Finding the strain along [110] under uniaxial stress that gives ZnTe (zinc blende) a chosen mean nearest-neighbour distance

We want the mean nearest-neighbour distance of ZnTe (zinc blende) to equal 2.6283 Å, within 0.0003 Å. The setting we vary is the strain along [110] under uniaxial stress. Each run is a PBEsol calculation in Quantum ESPRESSO. Keep in mind that only a few settings are available. They are -2.4, -1.2, 0, +1.2 and +2.4 %.

We begin at +2.4 %. The first run gives 2.6290 Å.

The current value is too high. Here the physics helps, since stretching a crystal usually moves its atoms apart. The next setting is therefore 0 %. It gives 2.6274 Å.

From the last two runs, a linear estimate gives about +1.3 %. The nearest available setting is +1.2 %. It yields 2.6282 Å.

The result is close enough to the target of 2.6283 Å. We can stop the search now.

Here are all the runs from this text, one per row, in the order they were made.

| strain (%) | mean nearest-neighbour distance (Å) |
|---|---|
| 2.4 | 2.6290 |
| 0 | 2.6274 |
| 1.2 | 2.6282 |